### A target mean nearest-neighbour distance among crystals of space group Cm that contain oxygen

We search 10 crystals of space group Cm that contain oxygen for a mean nearest-neighbour distance of 2.155 Å, within 0.010 Å, calculating one candidate after another with PBEsol as implemented in the unnamed code. The mean atomic mass is already known for each candidate and is listed below.

| candidate | mean atomic mass (u) |
|---|---|
| ScAl2InO6 | 30.97 |
| La2C2SO | 58.32 |
| Sc2SiGeO7 | 27.51 |
| Hf2WMoO10 | 56.91 |
| Ta2O5 | 63.13 |
| TaAlO4 | 45.32 |
| Mg3Al2SnO8 | 26.68 |
| CdSn5O6 | 66.83 |
| Al2SiGeO7 | 24.24 |
| Zn3SnO4 | 47.36 |

For crystals of space group Cm that contain oxygen, a higher mean atomic mass has mostly gone along with a larger mean nearest-neighbour distance in earlier results. That trend guides which candidate to try.

First up is ScAl2InO6, which gives 1.920 Å.

Since the result is below the target, the next candidate should have a higher mean atomic mass. We pick La2C2SO (58.32 u), which gives 2.110 Å.

The last two results, joined by a straight line, suggest a mean atomic mass of about 64.80 u. The closest remaining match is Ta2O5, with 63.13 u, giving 1.936 Å.

Against the rule of thumb, the result for Ta2O5 moved away from the target, so the mean atomic mass is clearly not all that counts. The search continues. With the result below the target, we try CdSn5O6, whose mean atomic mass of 66.83 u is higher. Its result is 2.158 Å.

This is the crystal we were looking for, so the search stops here.